For TaB (Cmcm), the density of states near the Fermi level should come to 0.286 states/eV per atom, within 0.003 states/eV per atom. Calculations with TASK in VASP 6.6.1 determine the share of Ta replaced by V needed. The geometries come from an earlier relaxation with r2SCAN. Calculations are available only at the following settings: 0, 25, 50, 75 and 100 %.

The search begins at 0 %, with a result of 0.194 states/eV per atom. The opening run took the outermost setting and fell short of the target. This leaves a single direction open. Moving to 25 % gives 0.234 states/eV per atom.

The last two runs, joined by a straight line, point to about 57 %. The run at 50 %, the nearest setting, gives 0.251 states/eV per atom. The direction was right, the step too small. A run at 75 %, further on, gives 0.285 states/eV per atom. Here the result meets the tolerance, and the search ends.

The table below lists every run described above, in the order in which it was made.

| share replaced (%) | DOS within 0.4 eV of the Fermi level (states/eV per atom) |
|---|---|
| 0 | 0.194 |
| 25 | 0.234 |
| 50 | 0.251 |
| 75 | 0.285 |